The search looks for the strain along [11-20] under uniaxial stress that brings the minimum direct gap of BaSr2Ti3O9 (P-3m1) to 3.47 eV within 0.01 eV, using HSE06 calculations in VASP. Geometries were relaxed with r2SCAN in a preceding step. Calculations can be run at 0, +0.8, +1.6 and +2.4 % and at no other settings.

Run 1 at 0 %: 3.51 eV.

The first run was made at an end of the range, and its value exceeds the target. This leaves settings on one side only, and +0.8 %, run next, gives 3.47 eV.

With this result inside the tolerance, the search for 3.47 eV is complete.